Searching crystals of space group I4/m for a target mean nearest-neighbour distance

We searched 10 crystals of space group I4/m for a mean nearest-neighbour distance of 2.1159 Å (tolerance 0.0400 Å), calculating one candidate after another with PET-OMat-S+D3(BJ) in UPET.

Known values of the mean atomic mass for the candidates are as follows.

```
candidate   mean atomic mass (u)
Tl2Te5                       150
AsF5                          28
Cs2ZnSnBr6                    93
In2Te5                       124
Ga2Te5                       111
Cs2ZnPbBr6                   102
Ca2TiSnO6                     34
Sr2TaGaO6                     52
Sr2TiSnO6                     44
NbF5                          31
```

The choice is guided by earlier results for crystals of space group I4/m: in these, a higher mean atomic mass usually comes with a larger mean nearest-neighbour distance.

First up is NbF5: its mean nearest-neighbour distance comes out at 1.9232 Å.

Since the value falls short, we chose Sr2TaGaO6, with a higher mean atomic mass of 52 u, and obtained 2.1162 Å.

That identifies the crystal sought, and no further candidates are needed.